This section describes a search among 9 crystals of space group Cmc2_1 for one whose band gap equals 1.274 eV, within 0.080 eV. Each candidate is calculated individually with PBE in Quantum ESPRESSO. Earlier calculations provide the mean nearest-neighbour distance for every candidate, as summarised in the following table.

```json
[
  {"candidate": "Si2As2O", "mean nearest-neighbour distance (Å)": 1.9555},
  {"candidate": "K2PbO3", "mean nearest-neighbour distance (Å)": 2.3194},
  {"candidate": "Al2GaN3", "mean nearest-neighbour distance (Å)": 1.9128},
  {"candidate": "Si2P2O", "mean nearest-neighbour distance (Å)": 1.8961},
  {"candidate": "GaIn2P3", "mean nearest-neighbour distance (Å)": 2.4481},
  {"candidate": "ScIn2N3", "mean nearest-neighbour distance (Å)": 2.1305},
  {"candidate": "AlGa2N3", "mean nearest-neighbour distance (Å)": 1.9231},
  {"candidate": "SiSb2O5", "mean nearest-neighbour distance (Å)": 1.8394},
  {"candidate": "Si2N2O", "mean nearest-neighbour distance (Å)": 1.6775}
]
```

For crystals of space group Cmc2_1, previous results indicate that the band gap is mostly smaller where the mean nearest-neighbour distance is larger. The next candidate is chosen on this basis.

Si2P2O is taken as the first candidate. The calculated band gap is 1.493 eV. Being above the target, this result points to a crystal with a larger mean nearest-neighbour distance. AlGa2N3, whose mean nearest-neighbour distance is 1.9231 Å, gives 2.511 eV. The result for AlGa2N3 moved away from the target, contrary to the rule of thumb, which shows that the mean nearest-neighbour distance is not the only factor. The search continues. Being above the target, this result points to a crystal with a larger mean nearest-neighbour distance. ScIn2N3, whose mean nearest-neighbour distance is 2.1305 Å, gives 1.475 eV. Since the result exceeds the target, the next candidate should have a larger mean nearest-neighbour distance. K2PbO3, at 2.3194 Å, is selected and yields 1.324 eV. This is the crystal that was sought, and the search concludes here.